**Progress on screening crystals that contain germanium by minimum direct gap**

Which of these 11 crystals that contain germanium has a minimum direct gap of 4.1 eV, within 0.1 eV? We calculate the minimum direct gap one candidate at a time with r2SCAN+D3(BJ) in GPAW. Here is the mean nearest-neighbour distance of every candidate, as found in earlier calculations.

| candidate | structure | mean nearest-neighbour distance (Å) |
|---|---|---|
| GePbBr6 | P312 | 2.5645 |
| GeS2 | P3_121 | 2.2288 |
| CsGeI3 | cubic perovskite | 3.2048 |
| GeO2 | P6_322 | 1.7388 |
| GeBiTe3 | R-3 | 2.6666 |
| GeSn2Se6 | P-31m | 2.6040 |
| GeSbTe3 | R-3 | 2.6519 |
| GeAsSe | Pnna | 2.3914 |
| Ge3N4 | P6_3/m | 1.8344 |
| Si3GeS8 | I-42m | 2.1554 |
| GeS2 | CdI2 type | 2.4005 |

Previous calculations on crystals that contain germanium show a pattern: where the mean nearest-neighbour distance is larger, the minimum direct gap is mostly smaller. This steers our choice.

1. We began with GeAsSe, whose minimum direct gap comes out at 1.9 eV.
2. That is too low, so we moved to a crystal with a smaller mean nearest-neighbour distance: GeO2, at 1.7388 Å. It gives 4.1 eV.

With that, we have found the crystal we wanted, and no further candidates need checking.